## Matching a target volume per atom within crystals of four elements

A volume per atom of 30.493 Å³, within 0.300 Å³, is sought among 9 crystals of four elements. The volume per atom of each candidate is obtained separately from a Stillinger-Weber calculation in LAMMPS.

What is known beforehand is the mean atomic mass of each candidate, as given below.

| candidate | mean atomic mass (u) |
|---|---|
| Cd3Hg3Te4S2 (Pm) | 126.13 |
| Zn2HgSeS2 (P3m1) | 79.07 |
| Zn4CdSe2S3 (R3m) | 62.81 |
| CdHg2Te2Se (P3m1) | 141.29 |
| Zn2Cd2TeSe3 (Fmm2) | 90.01 |
| Zn2Cd2SeS3 (Pm) | 66.34 |
| ZnCdTeSe (Ima2) | 96.09 |
| ZnHg2TeS2 (Imm2) | 109.71 |
| Zn3CdHg2Se6 (Cm) | 98.63 |

Earlier results for crystals of four elements show that those with a higher mean atomic mass mostly have a larger volume per atom, and this guides the choice of candidates.

Starting with Zn3CdHg2Se6, the calculation gives 25.245 Å³.

That is too low, so a crystal with a higher mean atomic mass is chosen next: Cd3Hg3Te4S2, whose mean atomic mass is 126.13 u. It gives 30.616 Å³.

This result lies within the tolerance, and the crystal is the one sought.